The task is to find, among 11 crystals of two elements, a crystal with a bulk modulus of 101.11 GPa, within 8.00 GPa. Candidates are calculated one after another with PBE in VASP 6.6.1. Earlier calculations give the volume per atom for each candidate, as shown below.

<table>
<tr><th>candidate</th><th>volume per atom (Å³)</th></tr>
<tr><td>CuPt3 (Cu3Au type)</td><td>14.8</td></tr>
<tr><td>Co4N (Pm-3m)</td><td>10.3</td></tr>
<tr><td>Si5Ge3 (Pm)</td><td>21.5</td></tr>
<tr><td>CeO2 (I4_1/amd)</td><td>18.2</td></tr>
<tr><td>TaCd3 (Cu3Au type)</td><td>19.9</td></tr>
<tr><td>ZnTe (P6_222)</td><td>26.6</td></tr>
<tr><td>TaP (I4_1md)</td><td>15.9</td></tr>
<tr><td>Mo3Si (Pm-3n)</td><td>14.8</td></tr>
<tr><td>PbSb (rock salt)</td><td>32.5</td></tr>
<tr><td>RbF (P6_3/mmc)</td><td>28.5</td></tr>
<tr><td>AgW3 (P2/m)</td><td>16.4</td></tr>
</table>

Earlier results for crystals of two elements show that those with a larger volume per atom mostly have a lower bulk modulus. This guides the choice of the next candidate.

For Mo3Si, taken first, the result is 250.11 GPa. The result exceeds the target. The next candidate therefore has a larger volume per atom: ZnTe (26.6 Å³), which gives 48.03 GPa. A linear estimate from the last two results suggests a volume per atom of about 23.5 Å³. The closest remaining candidate is Si5Ge3, at 21.5 Å³, which yields 78.20 GPa. The last two results indicate, by a linear estimate, a volume per atom of roughly 17.6 Å³. Among those left, CeO2 with 18.2 Å³ is nearest, and its result is 119.54 GPa. According to a straight line through the last two points, the target lies at a volume per atom of about 19.7 Å³. The remaining candidate closest to this is TaCd3 (19.9 Å³), giving 100.67 GPa. Since this is within the tolerance, this crystal is the one that was looked for.